Target: a volume per atom of 24.08 Å³, within 0.50 Å³. Candidates: 12 crystals with the rock-salt structure that contain selenium. Method: r2SCAN in GPAW, one candidate per run.

The candidates and their known mean atomic masses:

| candidate | mean atomic mass (u) |
|---|---|
| CdSe | 96 |
| SrSe | 83 |
| LaSe | 109 |
| ZnSe | 72 |
| FeSe | 67 |
| BeSe | 44 |
| GaSe | 74 |
| CuSe | 71 |
| GeSe | 76 |
| TlSe | 142 |
| MgSe | 52 |
| PbSe | 143 |

Previous results on crystals with the rock-salt structure that contain selenium indicate that the volume per atom is mostly larger when the mean atomic mass is higher. This trend directs the search. The search starts with GaSe, which gives 20.32 Å³. The value is too low. The candidate CdSe has a higher mean atomic mass, 96 u, and its result is 22.90 Å³. Fitting a straight line to the last two points places the target near a mean atomic mass of 106 u. LaSe, with 109 u, is nearest among those left and yields 28.43 Å³. Outcome: no crystal found. Taken together, the results and the search rule put the expected mean atomic mass between 96 u and 109 u. None of the candidates not yet computed falls in this interval. Closest value obtained: 22.90 Å³, for CdSe.